At which pressure does the lattice parameter a of Zr2I3Br3 (Pm) come to 6.657 Å, within 0.010 Å? We answer this with PBE+D3(BJ) calculations in VASP. Runs are available at 0, 0.5, 1 and 1.5 GPa and at no other setting.

At 0 GPa, the first calculation yields 6.829 Å. It is known that pressure usually shortens the lattice parameters. As the present result is too high, the search continues with 0.5 GPa and finds 6.732 Å. From the last two runs, a linear estimate puts the target at about 0.89 GPa. The run at 1 GPa, the nearest available setting, returns 6.661 Å. With this the search reaches 6.657 Å within the tolerance and stops.